Finding the biaxial strain in the (100) plane at which MoO3 (Pnma) reaches a target volume per atom

The volume per atom of MoO3 (Pnma) is to reach 12.866 Å³, within 0.006 Å³, by a suitable choice of biaxial strain in the (100) plane. Calculations with rev-vdW-DF2 in VASP 6.6.1 find it. The search is restricted to -0.8, 0, +0.8 and +1.6 %, since no other settings can be run.

A first run at -0.8 % yields 12.737 Å³. So far the result is too low, and stretching a crystal usually gives it more volume. This points to 0 %, which gives 12.769 Å³. The last step pointed the right way but stopped short. At +1.6 %, further on, the result is 12.864 Å³. This is within the tolerance, and the search stops here, after three runs.

The complete sequence of runs is given in the table that follows.

```
strain (%)  volume per atom (Å³)
-0.8                      12.737
0                         12.769
1.6                       12.864
```